Which of these 8 crystals of space group P3m1 that contain nitrogen has a minimum direct gap of 0.57 eV, within 0.07 eV? We'll check them one by one, using PBE+D3(BJ) in CP2K. Before these runs, the structures had already been relaxed, using PBEsol.

What we know going in is the mean atomic mass of every candidate:

| candidate | mean atomic mass (u) |
|---|---|
| Al3Ga2InN6 | 34.94 |
| Ga3InN4 | 47.50 |
| AlGaInN3 | 42.26 |
| Ga2InN3 | 49.38 |
| AlGaIn2N4 | 47.80 |
| AlGa2N3 | 34.74 |
| GaInN2 | 53.14 |
| AlBN2 | 16.45 |

For crystals of space group P3m1 that contain nitrogen, a higher mean atomic mass mostly goes with a smaller minimum direct gap. That is what earlier results show. So it guides our choice. First candidate: AlBN2. Result: 5.00 eV. Too high. So next we want a higher mean atomic mass. That's AlGaIn2N4, at 47.80 u. It gives 0.67 eV. The straight line through the last two results hits the target near 48.52 u in mean atomic mass. Of the crystals left, Ga2InN3 is nearest, with 49.38 u. It comes out at 0.54 eV. That is close enough to 0.57 eV. We are done after three runs.